In this exercise, the minimum direct gap of 12 crystals that contain iodine is calculated candidate by candidate with HSE06 in PySCF 2.15.1, until one is found at 4.712 eV within 0.100 eV. The structures on which these results rest had been relaxed with PBE beforehand.

The table below gives the mean atomic mass of every candidate, which is known beforehand.

```
candidate  structure  mean atomic mass (u)
Cs4I3Br        Im-3m                 124.0
Ag3I2Br        P-6m2                 109.6
Ag3IBr2        P-3m1                 101.7
K3I2Br         P-3m1                  75.2
LiI        rock salt                  66.9
BaPbAsI         Pmm2                 136.6
K3IBr2         P-3m1                  67.3
LaI3          P6_3/m                 129.9
CsPbI2Cl        Pmmm                 125.9
CsSnI2Cl        Pmmm                 108.2
TlI        rock salt                 165.6
CsTlIBr       P4/mmm                 136.0
```

The choice is guided by a tendency seen in earlier results for crystals that contain iodine: a higher mean atomic mass mostly goes with a smaller minimum direct gap. The first candidate is CsSnI2Cl. Its minimum direct gap comes out as 2.467 eV. This is too low, so a crystal with a lower mean atomic mass is taken next: LiI, with a mean atomic mass of 66.9 u. It gives 5.135 eV. From a linear estimate based on the last two results, the target should lie at a mean atomic mass of about 73.4 u. The nearest candidate left is K3I2Br (75.2 u), which gives 4.521 eV. A linear estimate from the last two results places the target near a mean atomic mass of 72.6 u. The closest remaining candidate is K3IBr2, with 67.3 u. It yields 4.652 eV. This meets the requirement, and the search is complete after four runs.